At which share of Si replaced by C does the density of SiO2 (P4_12_12) reach 2.71 g/cm³, within 0.05 g/cm³? I answer this with r2SCAN calculations in the unnamed plane-wave code. I can run calculations only at the following settings: 0, 25, 50, 75 and 100 %.

At 50 %, the result is 2.87 g/cm³.
Too high so far. I probe 75 % to see which way the value moves, and obtain 3.09 g/cm³.
Fitting a straight line to the last two runs, I expect the target near 32 %. The run at 25 %, the nearest option, gives 2.69 g/cm³.
It matches the target of 2.71 g/cm³ within the tolerance. Search complete.